### AlAs (zinc blende): minimum direct gap as controlled by thickness of a film with (110) faces

The aim is to find the thickness of a film with (110) faces at which AlAs (zinc blende) has a minimum direct gap of 0.537 eV (tolerance 0.050 eV). Calculations were run with PBE+D3 in CP2K 2026.2. The calculations use structures previously relaxed with a different method, PBE. The available settings are limited to 6.1, 10.1, 14.2 and 18.2 Å.

At 10.1 Å, the starting point, the result is 1.302 eV. This is too high, and a single run does not show which direction to take, so a second run is made at 14.2 Å. It gives 1.414 eV. That moved away from the target. Going the other way, to 6.1 Å, yields 0.559 eV. That lies close enough to 0.537 eV, and the search stops after three runs.